Here's a search for the thickness of a film with (110) faces at which AlCo (CsCl type) has a work function of 4.79 eV (tolerance 0.01 eV). All runs are PBEsol, done in VASP. The calculations can only be done at 4, 6, 8 and 10 Å. Any answer has to come from that set.

I started at 8 Å and got 4.95 eV. Too high. With only one point it isn't clear which way to move, so I tried 4 Å next and got 4.79 eV. This one is inside the tolerance, which ends the search.